**Finding the share of Se replaced by P that gives HfSe2 (CdI2 type) a target lattice parameter c**

The aim of this search is to find the share of Se replaced by P at which the lattice parameter c of HfSe2 (CdI2 type) reaches 5.945 Å, within 0.009 Å. The question is answered with PBE+D3(BJ) calculations in GPAW. For this question, the available settings are 0, 5.56, 12.5 and 25 %. Runs at any setting in between cannot be made.

The search begins at 5.56 %, where the result is 5.992 Å.

The value lies above the target. Since one run alone does not indicate the direction to take, a second calculation is done at 25 %, which gives 5.895 Å.

Drawing a straight line through the last two runs places the target near 15.0 %. The closest setting that can be used is 12.5 %, and there the result is 5.944 Å.

This result lies close enough to the target, so no further runs are needed.